The target is a density of 3.92 g/cm³ for Al5GaN6 (P31m), within 0.20 g/cm³. I varied the share of Al replaced by In and calculated each setting with PET-MAD-S 1.6 in UPET 0.3.1. I can only run it at 0, 20, 60, 80 and 100 %.

I started at 20 %. That gives 4.61 g/cm³. That is too high. One run doesn't show which way to go, so I made a second one at 60 %. It gives 5.92 g/cm³. The result moved away from the target. The next run, at 0 % on the other side, gives 3.78 g/cm³. That is within the tolerance, so the search stops here.

For reference, this is the full list of runs in order.

```
share replaced (%)  density (g/cm³)
20                             4.61
60                             5.92
0                              3.78
```